## Finding the share of Si replaced by Ge that gives FeSi (P2_13) a chosen mean nearest-neighbour distance

Using PBEsol in the unnamed plane-wave code, I searched for the share of Si replaced by Ge at which FeSi (P2_13) has a mean nearest-neighbour distance of 2.302 Å, with a tolerance of 0.003 Å. In practice, runs were possible at the following settings and no others: 0, 12.5, 50 and 75 %.

At 75 %, the first calculation gives 2.322 Å. The first run used the setting at one end of the available range, and the value it gave was too high. This meant that only the settings on one side of it were left to try, so the next run used 50 %, which gave 2.302 Å. As this falls within the tolerance, no further runs were needed.